At which biaxial strain in its plane does MoSe2 (single layer) attain a minimum direct gap of 1.53 eV (tolerance 0.02 eV)? This is addressed with r2SCAN calculations performed in VASP. Calculations are available only at the following settings: -2, -1, 0, +1 and +2 %.

Starting at -2 %, the calculation returns 1.75 eV. An extreme setting was tried first. Its result was too high, which leaves only the settings on one side of it. Of these, -1 % is run next and gives 1.63 eV. From a straight line through the last two runs, the target lies at about -0.2 %. The run at 0 %, the closest available setting, gives 1.53 eV. This meets the target of 1.53 eV within tolerance, and the search stops.